I wanted to find the biaxial strain in the (001) plane at which the density of IrMoO5 (Amm2) reaches 6.433 g/cm³, within 0.020 g/cm³, using PET-OMat-S calculations in UPET 0.3.1. In this setup, runs are possible only at -1.6, -0.8, 0, +0.8 and +1.6 %.

Starting point: −0.8 %, result 6.614 g/cm³.

At this point the result is too high. I know that stretching a crystal usually lowers its density, so the next setting to try is +0.8 %. It gave 6.443 g/cm³.

The result lies within the tolerance of the target, so no further runs are needed.